This study seeks the biaxial strain in the (001) plane that brings the minimum optical phonon frequency of CuCl2 (C2/m) to 74.3 cm⁻¹, within 0.8 cm⁻¹, by means of PET-OMat-S+D3(BJ) calculations with UPET 0.3.1. In the present work, only the settings -3, -2, -1 and 0 % were accessible to calculation.

The first run, at -2 %, gives 76.8 cm⁻¹.

This value is too high, and since a single run does not indicate the direction of change, a second run is made at 0 %. It gives 82.8 cm⁻¹.

From a linear estimate through the last two points, the target is expected near -2.8 %. We therefore run at -3 %, the closest available setting, and obtain 72.9 cm⁻¹.

The target of 74.3 cm⁻¹ lies between the results for -3 % and -2 %, which are neighbouring settings, but neither result falls within the tolerance. The closer of the two is -3 %, at 72.9 cm⁻¹. Linear interpolation between them reaches the target at approximately -2.6 %.